Looking for the isotropic strain that puts the pressure of BP (zinc blende) at −13.17 GPa to within 1.00 GPa, using PBE calculations in the unnamed plane-wave code. The available settings are limited to -4.73, -3.43, +0.54, +0.93, +2.52 and +3.28 %, and the answer must be sought among these.

At +0.54 % the first run comes out at −2.54 GPa.

With the value too high and knowing that compressing the lattice raises the pressure, we step over to +3.28 %. That run gives −13.01 GPa. This falls within the tolerance of the target, and the search ends after two runs.